This section records a search among 13 crystals of four elements for one with a formation energy of -0.35 eV/atom, within 0.08 eV/atom. Each candidate was calculated in turn with PBEsol in VASP 6.6.1. I already had the mean atomic mass for each candidate, as given below.

\begin{tabular}{lrr}
\hline
candidate & structure & mean atomic mass (u) \\
\hline
Al4TeSeO4 & Cmmm & 37.8 \\
Y2Sc2InN5 & C2/m & 45.3 \\
NaNbNCl & P-6m2 & 41.3 \\
V2AgHO6 & R3 & 30.7 \\
Na4IBr3O12 & R3 & 32.5 \\
InCuAgPd & P3m1 & 98.2 \\
CdGeSbP & R3m & 84.4 \\
Al2In2PN3 & Pm & 44.6 \\
CoNiSiS4 & Cm & 39.1 \\
MgHfAl2O6 & P4/mmm & 35.3 \\
FeNi3Ag2O8 & R-3m & 41.1 \\
SiSnPbC & Pm & 91.5 \\
Ni4CuAgSn2 & R3m & 80.5 \\
\hline
\end{tabular}

Among crystals of four elements, earlier results show that those with a higher mean atomic mass mostly have a higher formation energy. I used this to guide the choice. A first run for SiSnPbC gives 0.88 eV/atom. The result lies above the target, so the next candidate was Al2In2PN3, with a lower mean atomic mass of 44.6 u. Its result is -0.36 eV/atom. This crystal is the one I was looking for.